Among 12 crystals of three elements, a crystal with a volume per atom of 11.624 Å³ is sought, within a tolerance of 0.700 Å³. Each candidate is calculated in turn, with rSCAN in GPAW. The following table gives the known mean atomic mass of each candidate.

| candidate | mean atomic mass (u) |
|---|---|
| MgZn2Se3 (P3m1) | 65.33 |
| Na2GeS3 (Cmc2_1) | 35.80 |
| ScAgSn (half-Heusler) | 90.51 |
| AlGa5As6 (P3m1) | 68.76 |
| LiZnAs (half-Heusler) | 49.08 |
| ScGa3N4 (Pm-3m) | 38.77 |
| In2AsP (P-4m2) | 83.88 |
| YAlN2 (P3m1) | 35.98 |
| TiTaC2 (R-3m) | 63.21 |
| Rb2TeBr6 (Fm-3m) | 86.44 |
| AlIn2As3 (I-4m2) | 80.23 |
| GeSnO4 (Cmmm) | 42.56 |

For crystals of three elements, previous results indicate that the volume per atom is mostly larger when the mean atomic mass is higher. This is used to order the candidates.

Starting with In2AsP, the result was 26.923 Å³. The result exceeds the target. The next candidate is therefore GeSnO4, whose mean atomic mass is lower at 42.56 u. Its result was 10.603 Å³. The straight line through the two latest results met the target at a mean atomic mass of about 45.15 u, and LiZnAs, at 49.08 u, was the nearest candidate left. It gave 17.180 Å³. The search ends here without a match. On the results so far and the rule that guided the search, the wanted crystal should have a mean atomic mass between 42.56 u and 49.08 u, yet none of the untried candidates falls in that range. The closest result was that of GeSnO4, at 10.603 Å³.